Runs with PBE in the unnamed code were made to find the share of Cl replaced by I at which Cs2HgPdCl6 (I4/mmm) had a volume per atom of 43.14 Å³, within 0.60 Å³. The set of settings at which runs could be made was restricted to 0, 16.7, 50, 83.3 and 100 %.

A first calculation was made at 50 %. The result was 39.31 Å³. As the value fell short of the target and one run could not show the direction, a second run was made at 83.3 %. It returned 42.93 Å³. This met the tolerance, and no further runs were needed. In total, two runs were made.